**A search of crystals with the rock-salt structure for a prescribed maximum zone-centre phonon frequency without LO shift**

Among 12 crystals with the rock-salt structure, one is sought whose maximum zone-centre phonon frequency without LO shift equals 233.45 cm⁻¹ to within 10.00 cm⁻¹. Candidates are calculated in turn with SevenNet-0, using SevenNet 0.13.0.

Earlier calculations provide the volume per atom for every candidate. These values are given in the following table.

| candidate | volume per atom (Å³) |
|---|---|
| MgO | 9.63 |
| InSb | 28.85 |
| LaBi | 36.72 |
| LaAs | 29.50 |
| PbTe | 35.41 |
| TaN | 10.81 |
| ScSb | 25.85 |
| NbN | 11.03 |
| LaP | 27.64 |
| InN | 13.07 |
| LuS | 19.47 |
| NaCl | 23.00 |

Within crystals with the rock-salt structure, earlier calculations show that a lower maximum zone-centre phonon frequency without LO shift mostly accompanies a larger volume per atom. Candidates are chosen with this in mind.

The search begins with LaBi. Its maximum zone-centre phonon frequency without LO shift is calculated to be 83.03 cm⁻¹.

This is too low, so a crystal with a smaller volume per atom is taken next: ScSb, whose volume per atom is 25.85 Å³. It gives 134.83 cm⁻¹.

A smaller volume per atom is called for, as the last value was too low. For LuS, with a volume per atom of 19.47 Å³, the calculation gives 228.81 cm⁻¹.

This crystal therefore meets the requirement, and the search ends.